Task: find the biaxial strain in the (001) plane that gives In2AsP (Pm) a mean nearest-neighbour distance of 2.5716 Å, within 0.0010 Å. The answer comes from PBEsol calculations done in VASP 6.6.1. The available settings are 0, +0.8, +1.6 and +2.4 %, and no others can be run.

At 0 %, the first value is 2.5689 Å. So far the result is too low. It is known that stretching a crystal usually moves its atoms apart. This points to +1.6 % as the next setting, which gives 2.5814 Å. The results at 0 % and +1.6 % bracket the target. The next run is at +0.8 %, in between, and gives 2.5764 Å. The target of 2.5716 Å falls between two neighbouring settings, 0 % and +0.8 %. Neither result is close enough. The closer of the two is 0 %, which gives 2.5689 Å. Drawing a straight line between the results, the target corresponds to about +0.29 %.